The task is to find, among 14 point defects in crystals that contain silicon, a crystal whose change in volume per atom is 4.3 % within 0.3 %. The calculations use AM05 in VASP. They are done one candidate at a time.

The following table lists the distance to the site's neighbours of the candidates. All values come from earlier calculations.

```
candidate   crystal structure                                              defect  mean distance to neighbours (Å)
Si7Ge5                     R3                          Sb-doped, cell of 24 atoms                            2.602
SiSn6O8                 F-43m                                            16.7% Ge                            1.881
PdRuSi4                  R-3m                                              25% As                            2.725
SrSi2                  P4_132                                            12.5% Ge                            2.446
TiSiO4                   Cmmm                                             6.25% F                            2.058
WSi2                   P6_222                                            16.7% Sn                            2.709
CoSi2                fluorite                          Cu-doped, cell of 24 atoms                            2.374
PdPtRu2Si4                 Pm                                              25% Zn                            2.617
Si3Ge3Sn2                P3m1  8.33% Al, −1.5% biaxial strain in the (0001) plane                            2.488
Si4Ge7Sn                 P3m1                          Sb-doped, cell of 36 atoms                            2.663
Si2Ge3C                  P3m1                          Ga-doped, cell of 24 atoms                            2.335
Co2SiGe                  P2_1                                            12.5% Sb                            2.669
SiGe2                    P3m1                           N-doped, cell of 24 atoms                            2.090
CoNiSi4                  R-3m                                              25% Ge                            2.354
```

For point defects in crystals that contain silicon, distance to the site's neighbours and change in volume per atom tend to rise together. A larger distance to the site's neighbours mostly means a larger change in volume per atom. This trend steers the search.

We start with Co2SiGe with 12.5% Sb. The result is 2.7 %.

We are below the target. We pick a crystal with a larger distance to the site's neighbours. That is PdRuSi4 with 25% As, with 2.725 Å, and it gives 4.0 %.

This is the crystal we wanted. No further candidates are needed.